This report covers a search for the share of Te replaced by Se that gives CdTe (zinc blende) a mean nearest-neighbour distance of 2.71 Å within 0.01 Å, based on PBE calculations in GPAW. No settings other than 0, 25, 50, 75 and 100 % can be run.

Run 1 at 25 %: 2.77 Å. Above target. A run at 0 % is added to determine the direction and returns 2.86 Å. Fitting a straight line to the last two results puts the target near 42 %. A run at 50 %, the nearest available setting, yields 2.74 Å. The change was in the right direction but too small, so 75 % is run next and gives 2.71 Å. The search ends here, since the result is close enough to the target. Total: four runs.